Using VASP at the PBEsol level, we searched for the strain along [100] under uniaxial stress giving AlInP2 (P-4m2) a mean nearest-neighbour distance of 2.4026 Å, within 0.0009 Å. Calculations can only be run at the following settings: -3.6, -2.4, -1.2 and 0 %.

A first calculation at −2.4 % yields 2.4085 Å. Because stretching a crystal usually moves its atoms apart, a result that is too high calls for a move towards −3.6 %. That run gives 2.4030 Å. This is close enough to 2.4026 Å, and the search ends after two runs.